**GaN (wurtzite): setting the volume per atom by means of the strain along [1-100] under uniaxial stress**

Which strain along [1-100] under uniaxial stress brings the volume per atom of GaN (wurtzite) to 11.389 Å³, within 0.010 Å³, was established by successive revPBE+D3(BJ) calculations with CP2K. Calculations are available only at -3, -1.5, 0 and +1.5 %, so the search is confined to these settings.

The value obtained at 0 %, the starting point, is 11.565 Å³.

Because stretching a crystal usually gives it more volume, a result that is too high points to the side of the range where -3 % lies, and the run at that setting gave 11.392 Å³.

That result falls within the tolerance, which brought the search to an end.